**Crystals that contain sulfur screened for a given minimum direct gap**

We searched 14 crystals that contain sulfur for one with a minimum direct gap of 1.51 eV, within 0.08 eV, calculating the minimum direct gap of each candidate in turn with PBE in SIESTA. All structures used here had first been relaxed with r2SCAN.

Before the search, the mean atomic mass of every candidate was already known. The values are listed here.

| candidate | mean atomic mass (u) |
|---|---|
| AlGaS3 (Cc) | 38.58 |
| Ag3AsS3 (R3c) | 70.67 |
| CdPbS2 (I4/mcm) | 95.93 |
| Cd2HgSeS2 (Cm) | 94.75 |
| Cs2S3 (Cmc2_1) | 72.40 |
| CsTaS3 (P6_3mc) | 82.01 |
| Zr2As3PS12 (Pm) | 45.72 |
| NaLuS2 (R-3m) | 65.52 |
| AgHgAsS3 (Cc) | 79.93 |
| BiS2 (C2/m) | 91.03 |
| AgSbS2 (C2/c) | 73.44 |
| Zr2SbAs3S12 (Pm) | 50.76 |
| HfSnSO2 (P4/mmm) | 72.25 |
| Pb4TeSeS2 (I-4m2) | 137.44 |

We used a trend seen in earlier results for crystals that contain sulfur: a higher mean atomic mass mostly went with a smaller minimum direct gap. The first candidate was Ag3AsS3, whose minimum direct gap came out at 1.60 eV. Since the value was too high, the next candidate had a higher mean atomic mass. This was AgSbS2, with a mean atomic mass of 73.44 u, and it gave 1.53 eV. That result matched 1.51 eV within the tolerance, so the search stopped after two runs.